# Which share of As replaced by P gives InAs (zinc blende) the mean nearest-neighbour distance we want?

The goal is to find the share of As replaced by P that brings the mean nearest-neighbour distance of InAs (zinc blende) to 2.521 Å, with a tolerance of 0.004 Å. Each run is an LDA calculation in the unnamed code. In this exercise, calculations are limited to 0, 25, 50, 75 and 100 %.

Starting at 25 %, we obtain 2.567 Å. Too high so far. Since one run says nothing about the direction, we add a run at 50 %. It gives 2.552 Å. We are closer now, but still short of the target. Going further to 75 % gives 2.538 Å. The result moved the right way without reaching the target. A run further on, at 100 %, gives 2.523 Å. The result is within the tolerance, and the search is finished after four runs.